For OsSi (P2_13), which thickness of a film with (001) faces gives a surface energy of 2.66 J/m² within 0.01 J/m²? Calculations with PBE in VASP answer this. Results can be obtained only for 4.8, 7.2, 9.6 and 12 Å.

Run 1 at 7.2 Å gives 2.52 J/m².

The value is below target. To find the direction, we run at 9.6 Å. Result: 2.66 J/m². This falls within the tolerance, and the search is done.